Picking a crystal by band gap among crystals of three elements

I wanted one of 11 crystals of three elements with a band gap of 2.8 eV, within 0.1 eV. The candidates were calculated one by one with PBE+D3(BJ) in GPAW. The atomic positions and cells were relaxed with PBEsol first, and the calculations here were run on those structures. Here are the candidates with their known mean atomic mass:

| candidate | mean atomic mass (u) |
|---|---|
| Lu2CdSe4 (spinel) | 111 |
| SiGeO4 (P2_1/c) | 27 |
| LiIn2Bi (Heusler) | 111 |
| NaSbTe2 (R-3m) | 100 |
| ZnSnN2 (Pna2_1) | 53 |
| Ga2AsP (I-42d) | 61 |
| In3BP4 (Pmmm) | 60 |
| GaAlN2 (Pm) | 31 |
| Ca2NF (P-3m1) | 28 |
| Al3Ga2Sb5 (C2) | 83 |
| BeHgS2 (P4/mmm) | 68 |

For crystals of three elements, earlier results suggest that those with a higher mean atomic mass mostly have a smaller band gap. That helps narrow down which candidate to try.

I started with Ga2AsP, which gives 1.2 eV. The value falls short, so the search moves to a lower mean atomic mass. SiGeO4, with 27 u, comes out at 2.8 eV. This crystal fits 2.8 eV, which means the search is over after two runs.